The question addressed is which of 11 crystals that contain oxygen reaches a band gap of 2.92 eV, within 0.20 eV. The band gap is obtained candidate by candidate from HSE06 calculations in the unnamed plane-wave code. The candidates and their formation energy, as known from earlier calculations, are given in the table below.

```
candidate,structure,formation energy (eV/atom)
Ti3SbO2,P-3m1,-1.563
ScAuO2,P6_3/mmc,-2.334
Ge2N2O,Cmc2_1,-0.590
RbK2Nb3O9,P3m1,-2.564
ScNbO4,I4_1/a,-3.186
Gd3YSc4O12,Pm,-3.672
BaYFe2O5,P4/mmm,-2.473
GdGa3O6,R3,-2.270
Ta2O5,C2/c,-2.929
GaCuO2,R-3m,-1.430
Mg2ZrTi3O10,Cm,-3.193
```

Among crystals that contain oxygen, a higher formation energy has in earlier results mostly gone with a smaller band gap, and the selection is guided accordingly. The search begins with Mg2ZrTi3O10, which gives 4.73 eV. This is too high, so a crystal with a higher formation energy is taken next. The choice is ScAuO2, with a formation energy of -2.334 eV/atom, and it gives 3.01 eV. This crystal therefore meets the target of 2.92 eV, and the search concludes after two runs.